Which of 13 crystals that contain palladium has a mean nearest-neighbour distance of 2.5548 Å, within 0.0300 Å? The mean nearest-neighbour distance is calculated with PBE in VASP, one candidate at a time. For every candidate, the mean atomic mass is already available:

\begin{tabular}{lrr}
\hline
candidate & structure & mean atomic mass (u) \\
\hline
PdAsBr & P2\_12\_12\_1 & 87.1 \\
AlPd & CsCl type & 66.7 \\
Pd2BiAs & P-6m2 & 124.2 \\
PdAs2O6 & P-31m & 39.1 \\
Co2Ni6Pd3Pt & Pmm2 & 82.0 \\
PdAs2 & Pa-3 & 85.4 \\
In8CoCuPd2 & P422 & 104.5 \\
Cs2PdC2 & P-3m1 & 79.3 \\
Ni7PdSiGe7 & Pm & 65.9 \\
MnCoPd2 & Cm & 81.7 \\
Li2PdH2 & I4/mmm & 24.5 \\
CoCuPd & P3m1 & 76.3 \\
PdRuOs4 & Cmme & 161.4 \\
\hline
\end{tabular}

To pick the next candidate, we use a trend seen in earlier results for crystals that contain palladium: a higher mean atomic mass mostly comes with a larger mean nearest-neighbour distance.

1. The search begins with MnCoPd2, whose mean nearest-neighbour distance is 2.6129 Å.
2. The result is too high, so the search moves to a lower mean atomic mass. For CoCuPd, with 76.3 u, the value is 2.5642 Å.

The search among the candidates therefore ends with this crystal, whose result lies within the tolerance.